Which of 10 crystals that contain scandium has a longitudinal speed of sound of 5.95 km/s, within 0.10 km/s? Each candidate is calculated in turn. The calculations use PET-OMAD-S in UPET.

Each candidate already has a calculated mean nearest-neighbour distance. The values are as follows.

```
candidate,mean nearest-neighbour distance (Å)
Sc4Se3N (Pm-3m),2.602
NaScS2 (R-3m),2.641
LiScAl6 (Fm-3m),2.862
Sc3Ni2Pt (P-3m1),2.711
ScHfRu2 (P4/mmm),2.751
Sc4BiSb3 (Pm-3m),2.918
LaScP2 (P4/mmm),2.836
Y2Sc3GaN6 (R3),2.086
ScAlInN3 (Cm),2.000
ScF3 (ReO3 type),2.012
```

Among crystals that contain scandium, a larger mean nearest-neighbour distance mostly goes with a lower longitudinal speed of sound. Earlier results show this. The choice of candidate follows from it.

The opening candidate is LaScP2, with a result of 5.21 km/s.

That is too low. The next candidate has a smaller mean nearest-neighbour distance. It is Sc4Se3N, with a mean nearest-neighbour distance of 2.602 Å. It gives 6.01 km/s.

The match is found. The search ends here, after two runs.